We calculate the longitudinal speed of sound of 11 crystals that contain aluminium with MACE-MPA-0 in MACE, one candidate at a time, until one comes within 0.090 km/s of 6.262 km/s.

The table below lists the mean atomic mass of each candidate, which is already known.

| candidate | mean atomic mass (u) |
|---|---|
| Al7Ni (C2/m) | 30.95 |
| Al4InN5 (R-3m) | 29.28 |
| AlGaFe2 (P4/mmm) | 52.10 |
| TaAlC2 (P4/mmm) | 57.99 |
| La3Al2FeO9 (Cmmm) | 44.70 |
| Al2Ni12BiSb (Fmm2) | 68.06 |
| MgSc2Al2CdO8 (Pm) | 29.18 |
| Al5Ni (C2/m) | 32.27 |
| AlAuSe2 (P3m1) | 95.47 |
| Al8In2Sb2As3P5 (Cm) | 53.43 |
| Al3Fe4 (I4/mmm) | 43.48 |

Among crystals that contain aluminium, a higher mean atomic mass has mostly gone with a lower longitudinal speed of sound in earlier results, and the search uses this to choose candidates.

Our first calculation is for Al5Ni, with a result of 6.142 km/s. The result is below the target. Next is Al7Ni, whose mean atomic mass is lower at 30.95 u, and it comes out at 6.211 km/s. This crystal meets the target within the tolerance. The search took two runs in total.